From a set of 9 crystals that contain barium, a crystal with a bulk modulus of 154.21 GPa, within 4.00 GPa, is to be found. For this, PET-OMat-S calculations in UPET are carried out on one candidate after another.

The following table gives, for each candidate, the volume per atom taken from earlier calculations.

| candidate | structure | volume per atom (Å³) |
|---|---|---|
| BaAl3Cu | I4mm | 22.20 |
| BaInCuH6 | F-43m | 13.15 |
| Ba2VRuO6 | P4/mmm | 13.04 |
| Ba2MnMoO6 | Fm-3m | 14.24 |
| BaSrIn4P4 | P-3m1 | 27.80 |
| BaPd2Sb2 | P4/mmm | 25.95 |
| Ba2CuMoSe6 | I4/m | 26.67 |
| Ba2LuNbO6 | Fm-3m | 15.13 |
| Ba3SrO4 | Pm-3m | 21.14 |

The choice of the next candidate is guided by earlier results for crystals that contain barium, in which a larger volume per atom is mostly accompanied by a lower bulk modulus. The first candidate is Ba3SrO4, with a calculated bulk modulus of 69.45 GPa. To bring the result up, a candidate with a smaller volume per atom is needed. The next calculation is for Ba2VRuO6, with a volume per atom of 13.04 Å³, and gives 156.12 GPa. This crystal is therefore the one sought, and the search ends here.